## Crystals that contain magnesium: a search on minimum direct gap

Target: a minimum direct gap of 2.7 eV, within 0.2 eV. The candidates are 9 crystals that contain magnesium. We run PBE0@PBE calculations in GPAW, one crystal after another. Before these calculations, all structures had been relaxed with PBE.

We list the mean atomic mass of each candidate, which is already known.

| candidate | structure | mean atomic mass (u) |
|---|---|---|
| KMgF3 | cubic perovskite | 24.08 |
| MgMoH2O5 | P-1 | 22.47 |
| MgBe3O4 | Cm | 14.42 |
| Mg2SiSnO6 | R3 | 29.14 |
| MgPb4Se2S3 | Cm | 110.72 |
| MgZnCd2Se2S2 | Fmm2 | 67.07 |
| Mg2ZnAsP | P3m1 | 43.98 |
| MgSiO3 | R3c | 20.08 |
| BaMg2Sb2 | P-3m1 | 85.89 |

We pick candidates using earlier results for crystals that contain magnesium. In that group, a higher mean atomic mass mostly means a smaller minimum direct gap.

For MgSiO3, the first candidate, we get 7.8 eV. This is too high. So we pick a crystal with a higher mean atomic mass: BaMg2Sb2, at 85.89 u. It gives 2.7 eV. This crystal matches the target within the tolerance. The search is done.